**Finding a crystal with a given maximum atomic spin moment among crystals of space group Fm-3m**

The task: find one of 9 crystals of space group Fm-3m whose maximum atomic spin moment is 4.65 μB, within 0.20 μB. We calculate candidates one by one with PBE+U in VASP.

Here is the volume per atom of each candidate, as known from earlier calculations.

```
candidate  volume per atom (Å³)
Ba2MnWO6                   14.4
Ba2VWO6                    14.0
Ti3MnO4F6                   9.8
Mn6PbO8                    15.8
Cr3TlF10                   11.6
Rb3GdCl6                   38.8
Ca2GdBiO6                  15.9
Gd3Cd8Ir4                  20.9
MnCd2WO6                   12.8
```

Earlier results for crystals of space group Fm-3m show that those with a larger volume per atom mostly have a larger maximum atomic spin moment. We use this to guide the choice. Candidate one is Ca2GdBiO6. The calculation gives 6.83 μB. We need a lower value, so we move to a smaller volume per atom. Ti3MnO4F6 has 9.8 Å³ and gives 4.70 μB. So this crystal is the one we want. The search ends.